On the dependence of the density of TaNb3VN5 (Cm) on biaxial strain in the (001) plane

The aim is to find, by calculation with PBEsol in VASP, the biaxial strain in the (001) plane for which the density of TaNb3VN5 (Cm) equals 9.75 g/cm³ within 0.02 g/cm³. Calculations are available at -3.6, -2.4, -1.2 and 0 % and at no other settings.

A first calculation is made at -3.6 % and returns 9.91 g/cm³. So far the result is too high. It is known that stretching a crystal usually lowers its density, and this points the search toward -1.2 %. The value there is 9.58 g/cm³. A linear estimate from the last two results puts the target near -2.4 %. The closest setting that can be used is -2.4 %, where the result is 9.74 g/cm³. Here the result agrees with the target of 9.75 g/cm³ to within the tolerance, and the search closes after three runs.